**TiO2 (rutile): finding the share of Ti replaced by Sn that gives the wanted volume per atom**

At what share of Ti replaced by Sn does the volume per atom of TiO2 (rutile) reach 10.480 Å³, within 0.080 Å³? We answer this with rigid-ion Morse calculations in LAMMPS 22 Jul 2025. Pick from 0, 25, 50, 75 and 100 %. Those are the only settings we can run.

Our first setting is 25 %. It gives 10.843 Å³. This is above the target. One point alone shows no direction, so we add a run at 0 %. It gives 10.467 Å³. That is within the tolerance, so the search stops here.